The in-plane stress of Si2GeO6 (C222) is to be brought to 2.5 GPa, with a tolerance of 0.5 GPa, by varying the biaxial strain in the (100) plane. All values are obtained from PBE calculations in CP2K. Calculations can be carried out at the following settings only: -3, -1.5, +1.5 and +3 %.

A starting value of 4.8 GPa is obtained at +3 %.

It is known that more stretching needs more tensile stress. With the current value too high, the setting is therefore moved to +1.5 %, and 2.4 GPa is obtained.

The required value, 2.5 GPa, is reproduced within the tolerance, and the search is concluded.